Calculations with GLLB-SC in GPAW, one candidate at a time, are used to find which of 9 crystals of space group C2/m has an effective hole mass of 0.58 mₑ, allowing 0.04 mₑ. The crystal structures used here had previously been brought to equilibrium with rev-vdW-DF2. What earlier calculations tell us about the band gap of the candidates is summarised in this table.

| candidate | band gap (eV) |
|---|---|
| CdSnI2Br2 | 2.645 |
| CdSn3O4 | 1.112 |
| MoTeSe | 1.163 |
| MgGeO2 | 3.972 |
| PtSnSe3S | 0.583 |
| GeSn3O4 | 2.950 |
| GeSnBi4Se8 | 0.705 |
| PtSn3Se8 | 0.830 |
| GeSnSb4Te8 | 0.348 |

Past results for crystals of space group C2/m suggest that a larger band gap mostly comes with a larger effective hole mass. The search leans on that tendency when picking candidates.

The search starts with GeSn3O4, which gives 1.25 mₑ.

Being too high, the result points towards a smaller band gap, so CdSn3O4 is tried next. Its band gap is 1.112 eV, and it yields 0.98 mₑ.

The value lies above the target. A smaller band gap is needed, and GeSnSb4Te8, with 0.348 eV, gives 0.05 mₑ.

Drawing a straight line through the two latest results suggests a band gap of roughly 0.783 eV. The nearest remaining candidate is PtSn3Se8, at 0.830 eV, which yields 0.31 mₑ.

The search closes here with nothing found. The results so far, read together with the rule that guided each choice, place the wanted band gap between 0.830 eV and 1.112 eV. No candidate left to try lies in that range, and the closest any result came was PtSn3Se8's 0.31 mₑ.